KF (zinc blende) and its band gap: a scan of pressure

Runs with r2SCAN in the unnamed code are used to determine the pressure at which KF (zinc blende) has a band gap of 6.45 eV, within 0.06 eV. Results can only be obtained for -2, -1, 0, 1.8, 4.2, 9, 18, 30, 45 and 60 GPa.

At 0 GPa, the first calculation gives 5.75 eV. Too low, but with only one point the direction is unclear. A second run at 1.8 GPa gives 5.91 eV. The last two runs, joined by a straight line, reach the target at approximately 7.9 GPa. The next run is therefore at 9 GPa, which gives 6.32 eV. Continuing in the same direction, the next run at 18 GPa gives 6.62 eV. The search stops here with no setting inside the tolerance. Between the neighbouring settings 9 GPa and 18 GPa the result passes 6.45 eV, and a straight line through the two results reaches it at roughly 12.9 GPa. The closest actual result is that of 9 GPa, 6.32 eV.

All runs described above are listed below in the order in which they were carried out.

| pressure (GPa) | band gap (eV) |
|---|---|
| 0 | 5.75 |
| 1.8 | 5.91 |
| 9 | 6.32 |
| 18 | 6.62 |